# Finding the biaxial strain in the (001) plane that gives Hf2Pd (I4/mmm) the wanted Fermi velocity

We want to find the biaxial strain in the (001) plane at which Hf2Pd (I4/mmm) has a Fermi velocity of 4.97 ×10⁵ m/s, within 0.02 ×10⁵ m/s. The runs are done with PBEsol in Quantum ESPRESSO 7.5. Keep in mind that calculations are available only at -1, -0.5, 0, +0.5 and +1 %, so the answer has to be one of these settings.

The calculation at 0 % comes out at 4.87 ×10⁵ m/s. The value is below the target. With only one point we cannot yet tell the direction, so we try −1 %, which gives 4.62 ×10⁵ m/s.

Fitting a straight line to the last two results suggests +0.40 %. Rounding to the nearest available setting, we run +0.5 % and get 4.96 ×10⁵ m/s. This meets the target of 4.97 ×10⁵ m/s within the tolerance, so no further runs are needed.